# Matching a target formation energy within crystals of space group C2/m that contain tungsten

I looked for a crystal among 13 crystals of space group C2/m that contain tungsten whose formation energy is -0.05 eV/atom, allowing 0.01 eV/atom either way, using PET-OMat-S in UPET on one candidate at a time.

For reference, here is the mean nearest-neighbour distance of every candidate from earlier calculations.

```
candidate  mean nearest-neighbour distance (Å)
TiAl6W                                  2.6950
TaW2Si6                                 2.6399
NbW4                                    2.7474
ZrW5N6                                  2.0889
HfW5N6                                  2.0916
Al2W3                                   2.7030
NbW3Si8                                 2.6352
NiWSi4                                  2.3679
Ti2W5                                   2.7228
HfTa2CrW2                               2.7176
CrAl8W                                  2.6557
TiW5N6                                  2.0593
W4Mo                                    2.7522
```

For crystals of space group C2/m that contain tungsten, earlier results suggest that the formation energy is mostly higher when the mean nearest-neighbour distance is larger. I pick the next candidate with this in mind.

My first calculation is for NiWSi4. The result is -0.16 eV/atom. The result is too low. Next is NbW3Si8, whose mean nearest-neighbour distance is larger at 2.6352 Å, and it gives -0.37 eV/atom. The result for NbW3Si8 moved away from the target, against the rule of thumb, so the mean nearest-neighbour distance is not all that counts. I continue the search. To bring the value up I go to a larger mean nearest-neighbour distance: W4Mo at 2.7522 Å gives -0.01 eV/atom. The last two results define a straight line that reaches the target at a mean nearest-neighbour distance of about 2.7392 Å. Of the candidates not yet calculated, NbW4 (2.7474 Å) is closest, and its result is -0.04 eV/atom. The result is close enough to -0.05 eV/atom, which makes this the crystal I was after.